Finding a target band gap among films with (100) faces

Our goal is a band gap of 3.6 eV, within 0.1 eV, among 10 films with (100) faces. We run PBEsol in GPAW on one candidate at a time.

Earlier calculations give the mean nearest-neighbour distance for each of the candidates, as listed below.

| candidate | crystal structure | film | mean nearest-neighbour distance (Å) |
|---|---|---|---|
| MoP2(100) | C2/m | 3.7 Å | 2.4214 |
| K3AuGe4(100) | Pmmn | 6.6 Å | 2.7572 |
| GaInS3(100) | C2/m | 8.0 Å | 2.3671 |
| RhGe(100) | Pnma | 11.3 Å | 2.4481 |
| MgHfTiO5(100) | C2/m | 10.0 Å | 1.9091 |
| Ga4InAs5(100) | I-4 | 18.2 Å | 2.4975 |
| Hf4TiC5(100) | C2/m | 18.6 Å | 2.1984 |
| Si2CN4(100) | Aea2 | 8.3 Å | 1.4811 |
| AlInP2(100) | P-4m2 | 18.0 Å | 2.4245 |
| ZnCl2(100) | Pna2_1 | 6.4 Å | 2.2419 |

Within films with (100) faces, earlier results link the two properties. Crystals with a larger mean nearest-neighbour distance mostly have a smaller band gap, and we pick the next candidate with this in mind. For MgHfTiO5(100), the first crystal we try, the result is 2.6 eV. We are below the target. The next crystal, Si2CN4(100), has a smaller mean nearest-neighbour distance (1.4811 Å) and gives 3.6 eV. This is the one we were looking for, found after two runs.